**Search over biaxial strain in the (0001) plane for a specified density of ScAlN2 (R-3m)**

We require the biaxial strain in the (0001) plane that brings the density of ScAlN2 (R-3m) to 4.32 g/cm³ (tolerance 0.01 g/cm³). Runs were made with the chgnet package at the CHGNet 0.3.0+D3(BJ) level. The settings that can be calculated are -1, 0, +1 and +2 %. Values in between cannot be run.

We began at −1 %, which gives 4.38 g/cm³. With the current result too high, the search moves to 0 %, because stretching a crystal usually lowers its density. The new value is 4.32 g/cm³. This meets the target of 4.32 g/cm³ within tolerance. The search is complete after two runs.